# Matching a target density of states near the Fermi level within a set of crystals that contain tantalum

Which of 10 crystals that contain tantalum has a density of states near the Fermi level of 0.59 states/eV per atom, within 0.01 states/eV per atom? We calculate the density of states near the Fermi level with r2SCAN in the unnamed plane-wave code, one candidate at a time. We already know the mean nearest-neighbour distance of every candidate from earlier calculations. Here they are.

| candidate | structure | mean nearest-neighbour distance (Å) |
|---|---|---|
| TiTaMo2Si4 | Pmm2 | 2.553 |
| Ta3Ru | Fm-3m | 2.784 |
| Ta3Nb | Fm-3m | 2.862 |
| TaIr3 | P6_3/mmc | 2.735 |
| TaMo | CsCl type | 2.784 |
| TaPt | P4/mmm | 2.803 |
| TaIr | P4/mmm | 2.795 |
| TaPd3 | P6_3/mmc | 2.733 |
| TiTaV2Si4 | Pmm2 | 2.551 |
| SrTaO3 | I4/mcm | 2.162 |

In crystals that contain tantalum, mean nearest-neighbour distance and density of states near the Fermi level mostly rise together: a larger mean nearest-neighbour distance goes with a higher density of states near the Fermi level. Earlier results show this, and we use it here.

1. We start with TaIr3. The result is 0.34 states/eV per atom.
2. Too low. We move to a larger mean nearest-neighbour distance and pick Ta3Nb, whose mean nearest-neighbour distance is 2.862 Å. This gives 1.32 states/eV per atom.
3. This is too high. So the next crystal should have a smaller mean nearest-neighbour distance. We take Ta3Ru, with mean nearest-neighbour distance 2.784 Å. It gives 0.59 states/eV per atom.

That matches the target. The search stops here.